The task is to find, among 10 point defects in crystals that contain antimony, one with a maximum gap near the Fermi level of 0.21 eV ± 0.04 eV. The candidates are calculated one after another with r2SCAN+D3(BJ) in the unnamed code. Earlier calculations have already determined the distance to the site's neighbours of each candidate. These values are listed here.

| candidate | crystal structure | defect | mean distance to neighbours (Å) |
|---|---|---|---|
| CuSbS2 | Pnma | Au-doped, cell of 32 atoms | 2.477 |
| K2TaSbO6 | Fm-3m | N-doped, cell of 40 atoms | 2.002 |
| Sb2Te2Se | R-3m | Cl-doped, cell of 35 atoms | 2.993 |
| Sb2AsS2 | C2/m | Al-doped, cell of 30 atoms | 2.514 |
| Bi3Sb3Te5Se4 | P1 | P-doped, cell of 30 atoms | 2.707 |
| Mg2InSbN4 | Pmn2_1 | Bi-doped, cell of 32 atoms | 2.107 |
| Sb2Te3 | R-3m | Cr-doped, cell of 35 atoms | 2.809 |
| GaSb | zinc blende | Sc-doped, cell of 32 atoms | 2.800 |
| BiSb3Te5Se | R3m | Cl-doped, cell of 40 atoms | 2.982 |
| InSbS | C2/m | O-doped, cell of 36 atoms | 2.133 |

For point defects in crystals that contain antimony, earlier results suggest that a larger distance to the site's neighbours usually comes with a smaller maximum gap near the Fermi level, so the choice follows that trend. The first candidate is P-doped Bi3Sb3Te5Se4. Its maximum gap near the Fermi level comes out as 0.42 eV. The last value is too high. Choosing a larger distance to the site's neighbours leads to Cr-doped Sb2Te3, with a distance to the site's neighbours of 2.809 Å, which gives 0.22 eV. Its result lies within the tolerance, so this is the crystal that was looked for.